Aim: find the shear strain between [100] and [001] at which Mn3Se2 (P4mm) has a mean nearest-neighbour distance of 2.389 Å, within 0.001 Å, using PBEsol in VASP. Settings are limited to 0, +2.25, +4.5 and +6.75 %.

The first run, at 0 %, gives 2.399 Å. Because the first run already sits at the end of the available range and its result is too high, the search continues on the one remaining side with +4.5 %, which yields 2.389 Å. This meets the target of 2.389 Å within tolerance, and no further runs are needed.